The question is at which biaxial strain in the (001) plane the density of RbAu (CsCl type) reaches 7.28 g/cm³, within 0.02 g/cm³, and PBEsol calculations in VASP 6.6.1 are used to find it. The choice is restricted to -4.5, -3, -1.5 and 0 %, since those are the only settings at which runs can be made.

A first calculation at 0 % comes out at 7.19 g/cm³. Because stretching a crystal usually lowers its density, a result that is too low points toward -3 %. Running that setting gives 7.40 g/cm³. From a straight line through the last two runs, the target should be met at around -1.3 %. The closest setting is -1.5 %, and it gives 7.29 g/cm³. The result is within the tolerance, which ends the search after three runs.